**Target surface energy within films that contain antimony**

This entry searches 12 films that contain antimony for a surface energy of 0.414 J/m². A deviation of 0.020 J/m² is accepted. Each candidate is calculated in turn with SevenNet-l3i5 in SevenNet. Earlier calculations provide the mean nearest-neighbour distance for all candidates. The table gives them.

| candidate | crystal structure | film | mean nearest-neighbour distance (Å) |
|---|---|---|---|
| AlGaSbP(11-20) | R3m | 4.1 Å | 2.400 |
| AlIn4Sb5(010) | Cm | 6.9 Å | 2.784 |
| AlB2Sb2As(11-20) | P3m1 | 3.8 Å | 2.171 |
| CoRuSi2Sb2(11-20) | R3m | 4.2 Å | 2.356 |
| GaAlSb2(010) | Pmc2_1 | 15.0 Å | 2.659 |
| In3SbAsP(11-20) | P3m1 | 8.7 Å | 2.669 |
| GeSb2Te2Se2(10-11) | R-3m | 10.6 Å | 2.719 |
| InAlSb2(11-20) | P3m1 | 6.7 Å | 2.707 |
| AlGa2Sb2As(11-20) | P3m1 | 4.2 Å | 2.543 |
| TlSbTe2(11-20) | R-3m | 6.7 Å | 3.111 |
| In3Sb2As(11-20) | P3m1 | 9.0 Å | 2.775 |
| Al2In3Sb3As2(100) | Imm2 | 4.4 Å | 2.649 |

For films that contain antimony, the mean nearest-neighbour distance and the surface energy tend to move in opposite directions. A larger mean nearest-neighbour distance usually means a lower surface energy. The search uses this pattern.

The first candidate is In3SbAsP(11-20). Its surface energy comes out as 0.353 J/m². A result that is too low calls for a smaller mean nearest-neighbour distance. The candidate AlGa2Sb2As(11-20) has 2.543 Å. It yields 0.400 J/m². This result meets the target of 0.414 J/m². The search ends with this crystal.